The aim of this search is to identify, among 14 films that contain tellurium, one whose ionisation energy equals 5.942 eV to within 0.050 eV. Each candidate was calculated individually with CP2K 2026.2 at the PBE level. The atomic positions and cell parameters used were those obtained from a previous PBEsol relaxation. The band gap of each candidate, as known from earlier calculations, is listed in the table below.

\begin{tabular}{lrrr}
\hline
candidate & crystal structure & film & band gap (eV) \\
\hline
Cd2SnTeSe2(11-20) & P3m1 & 4.2 Å & 2.005 \\
Ge3Te2S(010) & Cm & 4.0 Å & 0.786 \\
Sn4Pb2Te3Se3(110) & P2/m & 11.3 Å & 0.232 \\
MnCdTeSe(11-20) & R3m & 8.7 Å & 0.561 \\
PtTe2(10-10) & CdI2 type & 3.5 Å & 0.426 \\
GeSn2Te2S(11-20) & P3m1 & 6.3 Å & 0.349 \\
Zn5Te3Se2(11-20) & R3m & 6.3 Å & 1.675 \\
Sc2TeSe2(100) & I-4m2 & 4.1 Å & 1.266 \\
Zn5Te4Se(100) & I-4 & 14.2 Å & 1.239 \\
Hg5Te2Se2S(11-20) & R3m & 4.4 Å & 1.444 \\
Y2TeO6(10-11) & R-3 & 9.8 Å & 2.815 \\
ScGe2SbTe5(010) & Cm & 11.9 Å & 0.819 \\
MgZn2Te2Se(010) & Imm2 & 6.4 Å & 1.499 \\
RbMo3Te3(0001) & P6\_3/m & 4.6 Å & 0.186 \\
\hline
\end{tabular}

The choice of the next candidate draws on earlier results for films that contain tellurium, in which a larger band gap was mostly accompanied by a higher ionisation energy.

The calculation for Sn4Pb2Te3Se3(110), the first candidate, gives 4.527 eV. Since the result is too low, a candidate with a larger band gap was selected, namely Y2TeO6(10-11) (2.815 eV), which gives 5.937 eV. The search thus ends with this crystal, whose value agrees with the target of 5.942 eV within the tolerance.